### Searching over the biaxial strain in the (0001) plane for a target minimum direct gap in AlBN2 (P3m1)

For AlBN2 (P3m1), which biaxial strain in the (0001) plane gives a minimum direct gap of 6.536 eV, to within 0.020 eV? Calculations with G0W0@PBE, run in VASP, will tell us. Each crystal structure was first relaxed with PBEsol, and the calculations were then performed on the relaxed structures. Calculations are possible at -0.75, 0, +0.75 and +1.5 %, but not at any setting in between.

Starting at 0 %, we obtain 6.650 eV. Since the value is too high and one run cannot indicate the direction, we try -0.75 % next. This gives 6.728 eV. A linear estimate from the last two runs puts the target at about +1.10 %. The nearest setting we can use is +0.75 %, giving 6.542 eV. That is within the tolerance, so the search finishes after three runs.